One candidate at a time, LDA runs in SIESTA look for a crystal among 8 crystals that contain germanium with a formation energy of -1.2974 eV/atom, within 0.1000 eV/atom. Each candidate's volume per atom, taken from earlier calculations:

| candidate | structure | volume per atom (Å³) |
|---|---|---|
| Y2Ge2O5 | P-3m1 | 14.088 |
| PdGe2 | Cmce | 16.944 |
| Mg2SiGeO6 | C2/m | 8.504 |
| ZrGeO4 | Cmmm | 11.017 |
| Si4Ge3C | P-43m | 17.779 |
| CuGeSeS | Pm | 18.380 |
| AuGe2 | fluorite | 19.746 |
| MgGeSeC | R3m | 19.258 |

For crystals that contain germanium, earlier results suggest that the formation energy is mostly higher where the volume per atom is larger, so the choice follows the volume per atom.

1. CuGeSeS comes first. Its formation energy is -0.1778 eV/atom.
2. This is too high. The next candidate should have a smaller volume per atom. Y2Ge2O5, at 14.088 Å³, gives -2.5270 eV/atom.
3. Linear estimate: a volume per atom of about 16.334 Å³. Nearest remaining candidate PdGe2 (16.944 Å³), result -0.2593 eV/atom.

Outcome: none. By the search rule and the results so far, the volume per atom should lie between 14.088 Å³ and 16.944 Å³. No remaining candidate has a volume per atom in that interval. The nearest value came from PdGe2 (-0.2593 eV/atom).